This search went through 11 crystals of three elements to find one with a maximum zone-centre phonon frequency without LO shift of 177.0 cm⁻¹, within 20.0 cm⁻¹, with the maximum zone-centre phonon frequency without LO shift obtained for each candidate in turn from SevenNet-0+D3(BJ) calculations in SevenNet. Before the search, the mean atomic mass of every candidate was already known. The values are listed here.

```
candidate     structure  mean atomic mass (u)
TiPdGe     half-Heusler                  75.6
RbNaF2             R-3m                  36.6
Al2SeS              R3m                  41.2
Bi3SbSe6            R3m                 122.3
BaSi2O5            C2/m                  34.2
Al2GaP3            P3m1                  36.1
CdHg2Se3           P3m1                 125.1
ZnSnF6               Pm                  37.3
LuYO3              R-3c                  62.4
Bi4Se3S3           C2/m                 116.9
Zr3HfS8           P-43m                  59.1
```

For crystals of three elements, earlier results had shown that the mean atomic mass and the maximum zone-centre phonon frequency without LO shift mostly moved in opposite directions, with a higher mean atomic mass giving a lower maximum zone-centre phonon frequency without LO shift. We relied on this when choosing. TiPdGe was taken first, and its maximum zone-centre phonon frequency without LO shift came out at 202.4 cm⁻¹. Since the value was too high, the next candidate had a higher mean atomic mass. This was Bi3SbSe6, with a mean atomic mass of 122.3 u, and it gave 176.3 cm⁻¹. This was the crystal in question, found after two runs.